# Screening crystals that contain magnesium by maximum zone-centre phonon frequency without LO shift

Which of 13 crystals that contain magnesium has a maximum zone-centre phonon frequency without LO shift of 498.43 cm⁻¹, within 20.00 cm⁻¹? The maximum zone-centre phonon frequency without LO shift is calculated for one candidate at a time, with optB88-vdW in SIESTA. Earlier calculations give the mean nearest-neighbour distance of each candidate. The table lists them.

```
candidate             mean nearest-neighbour distance (Å)
La2MgCdAg4 (P4/mmm)                                 3.112
LiMgPdSn (F-43m)                                    2.830
MgCdO2 (Pmmn)                                       2.171
Mg3HgTe4 (P-43m)                                    2.824
MgZnO2 (P3m1)                                       1.992
Mg4SiPbO8 (F-43m)                                   1.921
MgCN2 (R-3m)                                        1.493
K2MgI4 (I4/mmm)                                     3.026
MgAg3 (Cu3Au type)                                  2.935
Mg5TeSe2S2 (I-4m2)                                  2.571
MgCuPdSn (F-43m)                                    2.801
LiMgPtSn (F-43m)                                    2.824
Mg2Sn (antifluorite)                                2.947
```

The choice is guided by earlier results. In crystals that contain magnesium, a larger mean nearest-neighbour distance mostly comes with a lower maximum zone-centre phonon frequency without LO shift.

For LiMgPdSn, the first candidate, the calculation gives 353.95 cm⁻¹. Below target, so the search turns to a smaller mean nearest-neighbour distance. Mg5TeSe2S2 has 2.571 Å and gives 354.93 cm⁻¹. This falls short. A smaller mean nearest-neighbour distance should help, so MgCdO2 is tried. Its mean nearest-neighbour distance is 2.171 Å, its result 507.26 cm⁻¹. Close enough. This is the crystal with a result near 498.43 cm⁻¹, and no more candidates are needed.